## Dependence of the volume per atom of ZrN (rock salt) on the share of N replaced by C

The question here is which share of N replaced by C gives ZrN (rock salt) a volume per atom of 12.582 Å³, within 0.050 Å³. It is answered by a series of PW91 calculations in Quantum ESPRESSO 7.5. Calculations are available only at the settings 0, 25, 50, 75 and 100 %.

The first run, at 25 %, gives 12.353 Å³. Since the result is too low and its dependence on the setting is not yet known, a second calculation is made at 0 %, giving 12.126 Å³. The last two results, joined by a straight line, point to about 50 %. Since the nearest available setting is 50 %, the next run is made there. It gives 12.581 Å³. Since this value is within the tolerance of the target value, no further runs are needed.